The aim was to find, among 12 crystals that contain aluminium, one whose transverse speed of sound is 4.029 km/s to within 0.100 km/s. I used HISS in the unnamed code and calculated one candidate at a time. The following table shows, for every candidate, the volume per atom known from earlier calculations.

| candidate | structure | volume per atom (Å³) |
|---|---|---|
| Al2Co | antifluorite | 14.4 |
| Al2Ru | Cmcm | 13.5 |
| BaMgAl3 | I-4m2 | 25.0 |
| Zn2AlAuTe4 | I-42m | 29.1 |
| Zn2AlAgTe4 | I-42m | 29.5 |
| Y3AlO | Pm-3m | 20.9 |
| AlB3As2P2 | Fmm2 | 14.5 |
| AlAg | WC type | 16.6 |
| Al2Ru | Fddd | 13.5 |
| Li2Al2SeS3 | C2 | 20.4 |
| TiAlPt2 | P4/mmm | 14.5 |
| Al2Cu2SeS3 | C2 | 19.3 |

I relied on a trend seen in earlier results for crystals that contain aluminium: where the volume per atom is larger, the transverse speed of sound mostly falls.

A first run for Al2Cu2SeS3 gives 3.086 km/s. Too low, so I looked for a smaller volume per atom and took Al2Ru (Cmcm) (13.5 Å³). The result is 4.008 km/s. I therefore take this crystal as the answer to the search, after two runs in total.